Calculations with HSE06@PBE, performed with GPAW, are used to establish at which biaxial strain in the (0001) plane the band gap of Ga3InSe3S (P3m1) comes to 1.791 eV within 0.040 eV. The geometries had been obtained in advance by relaxation with PBE+D3(BJ). The settings open to calculation are restricted to -1.6, -0.8, 0, +0.8 and +1.6 %.

The starting point is 0 %, for which 1.415 eV is found. Because the value is too low and the direction of the required change is not yet known, a second calculation is performed at +1.6 %. The result is 1.011 eV. A straight line through the last two runs reaches the target at about -1.49 %. The nearest available setting is -1.6 %, which gives 1.795 eV. With this result the target of 1.791 eV is reached within the tolerance, and the search is ended.